The aim here is a band gap of 1.297 eV for Mo2SeS3 (single layer), to within 0.009 eV, by adjusting the strain along a shortest lattice vector under uniaxial stress. Each trial is a calculation with GFN1-xTB in tblite. It helps to keep in mind that the calculations cover just -1.5, -0.75, 0, +0.75 and +1.5 %, and nothing beyond these settings.

We begin at −1.5 %, which gives 1.351 eV.

The first run already used a setting at one end of the available range, and its result came out too high. That leaves only settings on one side to try, so the next run uses −0.75 %. It gives 1.303 eV.

With this, the target of 1.297 eV is met within the tolerance, and no further runs are needed.